# Search among crystals that contain calcium for a specified maximum zone-centre phonon frequency without LO shift

For 14 crystals that contain calcium, the task is to find one whose maximum zone-centre phonon frequency without LO shift equals 324.7 cm⁻¹ within 20.0 cm⁻¹, by calculating the maximum zone-centre phonon frequency without LO shift of single candidates in VASP 6.6.1 with PBE. For each candidate, the volume per atom has been obtained in earlier calculations. These values are listed here.

| candidate | volume per atom (Å³) |
|---|---|
| BaCaZr2O6 (Amm2) | 14.82 |
| CaHgSnSe3 (P-6) | 34.98 |
| CaMgSi (Pnma) | 22.92 |
| Ca2CdHgS4 (P3m1) | 28.95 |
| CaTiSO2 (P3m1) | 14.27 |
| CsCaBr3 (P6_3/mmc) | 40.02 |
| RbCaIBr2 (Pmma) | 40.97 |
| Ca2ZrTiO6 (Pmm2) | 13.76 |
| Ca4Sb2O (I4/mmm) | 25.96 |
| CaGaGeH (P3m1) | 17.91 |
| CaTiTeO2 (P4/mmm) | 18.32 |
| CaO (rock salt) | 14.17 |
| BaCaO2 (P4/mmm) | 18.71 |
| CaZrO3 (P4mm) | 14.55 |

The choice of candidates is guided by earlier results for crystals that contain calcium, in which a larger volume per atom mostly goes with a lower maximum zone-centre phonon frequency without LO shift. Starting with BaCaZr2O6, a value of 739.4 cm⁻¹ was obtained. As the last result is too high, Ca2CdHgS4, with a larger volume per atom (28.95 Å³), was calculated next and gave 313.5 cm⁻¹. The target of 324.7 cm⁻¹ is thereby met within the tolerance, and this crystal is identified as the one sought.